Determination of the pressure at which BN (P-6m2) reaches a target volume per atom

Target: volume per atom of BN (P-6m2) equal to 8.360 Å³, tolerance 0.060 Å³. Variable: pressure. Method: LDA. Program: GPAW 26.7.0. Runs are available only at the following settings: 0, 1.5, 3 and 6 GPa.

At 0 GPa, the calculated value is 8.500 Å³. The current result is too high. It is known that pressure lowers the volume per atom. Accordingly, 1.5 GPa is chosen next. Result: 8.198 Å³. Since the target of 8.360 Å³ lies between the results for the adjacent settings 0 GPa and 1.5 GPa, and neither is within the tolerance, the search stops here. Best result: 0 GPa, with 8.500 Å³. The straight line joining both results crosses the target at roughly 0.7 GPa.